### Search among crystals that contain cadmium for a set density

Which of 14 crystals that contain cadmium has a density of 3.198 g/cm³, to within 0.100 g/cm³? Each candidate is calculated in turn with r2SCAN in VASP. For each candidate, the mean atomic mass is known in advance:

| candidate | structure | mean atomic mass (u) |
|---|---|---|
| In2CdTe4 | P1 | 122 |
| Cd3Sb2 | Pn-3m | 116 |
| CdSnSb2 | Amm2 | 119 |
| Cd2SeS | C2 | 84 |
| K4CdAs2 | R-3m | 60 |
| Mg3ZnCd2O6 | Pm | 38 |
| Mg3ZnBe2Cd2S8 | P2 | 40 |
| ZnCdSe2 | Cm | 84 |
| BaCdAsF | P4/nmm | 86 |
| Mg3Zn2CdO6 | Pm | 34 |
| Cd4CI4 | I4/mmm | 108 |
| Cd3Pb3SeS5 | P3m1 | 100 |
| Be4CdAu3 | R3 | 92 |
| Cd2Hg3Te4Se | Cm | 142 |

The choice is guided by earlier results for crystals that contain cadmium: in these, the density is mostly higher where the mean atomic mass is higher.

Cd4CI4 is tried first and gives 6.783 g/cm³. The value is above the target. The next candidate has a lower mean atomic mass: Mg3ZnBe2Cd2S8, at 40 u, which gives 3.223 g/cm³. That matches the target of 3.198 g/cm³, and the search stops after two runs.